The question is which biaxial strain in the (0001) plane gives ScGa2InO6 (R3) a minimum direct gap of 2.892 eV, allowing 0.010 eV. It is settled by PBEsol calculations in VASP 6.6.1. Of all possible settings, only -1.5, -0.75, 0, +0.75 and +1.5 % are covered by calculations.

The first run, at 0 %, gives 2.925 eV.

Too high, and with only one point the trend is unknown. A run at −1.5 % gives 3.045 eV.

On a straight line through the previous two results the target falls at about +0.41 %. Running at +0.75 %, the nearest setting, gives 2.852 eV.

The search ends without a match. The target of 2.892 eV falls between the results for 0 % and +0.75 %, two neighbouring settings, and neither is within the tolerance. 0 % is closer, with 2.925 eV, and a straight line between the results meets the target at about +0.34 %.